A search over crystals that contain aluminium for a set minimum direct gap

The task is to find, among 16 crystals that contain aluminium, a crystal whose minimum direct gap is 1.52 eV. A deviation of 0.20 eV is allowed. The calculations use PBE in VASP 6.6.1, one crystal after another.

Earlier calculations give the mean nearest-neighbour distance of each candidate. They are listed below.

| candidate | structure | mean nearest-neighbour distance (Å) |
|---|---|---|
| Al7Te10 | R32 | 2.6297 |
| AlNO4 | I-4 | 1.4510 |
| YAl4BN6 | P3m1 | 1.8527 |
| Al7GaN8 | Pm | 1.9049 |
| AlGaSb2N4 | Pm | 1.9716 |
| Sc2AlGaO6 | R-3 | 1.9638 |
| ScAl3N4 | P-43m | 1.9460 |
| Al2GaN3 | I-4m2 | 1.9160 |
| CaZrAl2O6 | I-42m | 1.9672 |
| Al2PN | P-4m2 | 2.0737 |
| Al2GaAsN2 | P2_1 | 2.0223 |
| La2YAl3O9 | Cmmm | 2.0369 |
| GaAlN2 | I4_1/amd | 2.0487 |
| Sc2AlGaN4 | Pm | 1.9696 |
| AlIn5N6 | P31m | 2.0625 |
| Al3GaP2N2 | Pm | 2.0472 |

Earlier results for crystals that contain aluminium show that those with a larger mean nearest-neighbour distance mostly have a smaller minimum direct gap. We use this to choose the next candidate.

1. The first candidate is YAl4BN6. Its minimum direct gap comes out as 2.75 eV.
2. The result lies above the target. So we turn to La2YAl3O9, which has a larger mean nearest-neighbour distance of 2.0369 Å. Its value is 3.50 eV.
3. The value for La2YAl3O9 went away from the target. The mean nearest-neighbour distance is clearly not the only factor. The search continues. We are too high. A crystal with a larger mean nearest-neighbour distance should help. Al2PN has 2.0737 Å and gives 1.66 eV.

This matches the target of 1.52 eV, so this crystal is the answer.